**Matching a target bulk modulus among crystals with the fcc structure**

We search 13 crystals with the fcc structure for one with a bulk modulus of 257.10 GPa within 10.00 GPa, calculating the bulk modulus with PBE in VASP 6.6.1 for one candidate at a time. The following table gives the mean nearest-neighbour distance of each candidate as obtained in earlier calculations.

```
candidate  mean nearest-neighbour distance (Å)
Pt                                      2.8053
Ag                                      2.9325
Pb                                      3.5648
Ru                                      2.6940
Zr                                      3.2020
Mg                                      3.1925
Al                                      2.8562
Ni                                      2.4887
Re                                      2.7668
Pd                                      2.7868
La                                      3.7336
Hf                                      3.1657
Rh                                      2.7075
```

In earlier results for crystals with the fcc structure, the bulk modulus is mostly lower where the mean nearest-neighbour distance is larger. This guides which candidate we examine next. For Hf, the first candidate, we obtain a bulk modulus of 103.17 GPa. The value falls short of the target, and we choose Ru, whose mean nearest-neighbour distance is smaller at 2.6940 Å. It gives 308.54 GPa. A linear estimate from the last two points suggests a mean nearest-neighbour distance near 2.8121 Å. The closest remaining candidate is Pt, at 2.8053 Å, giving 250.33 GPa. This crystal meets the requirement, and no further candidates need checking.